Using MACE 0.3.16 with MACE-MPA-0, I determine at which biaxial strain in the (001) plane the volume per atom of Ac2ZnSn (Heusler) is 32.678 Å³, to within 0.020 Å³. My calculations are restricted to the settings -1, -0.5, 0, +0.5 and +1 %, so I cannot evaluate any value in between.

At +1 %, the first calculation yields 32.804 Å³.

So far the value is too high. It is known that stretching a crystal usually gives it more volume. I therefore choose +0.5 % as the next setting and obtain 32.679 Å³. The result lies within the tolerance. I end the search after two runs.